## Adjustment of pressure to obtain a given density in AlPt (P2_13)

The search described here concerns the pressure at which the density of AlPt (P2_13) attains 12.266 g/cm³, allowing a deviation of 0.040 g/cm³. It relies on calculations with EAM, run in LAMMPS. For this purpose, computations are limited to the values 0, 3, 6, 9 and 12 GPa.

The first run, at 12 GPa, gives 12.892 g/cm³. It is known that pressure raises the density. As the value at this stage is too high, the search proceeds to 6 GPa, which gives 12.499 g/cm³. According to a linear estimate from the last two runs, the target lies at about 2.4 GPa. The calculation is carried out at 3 GPa, the nearest available setting, and produces 12.282 g/cm³. This value lies within the tolerance, and the search concludes.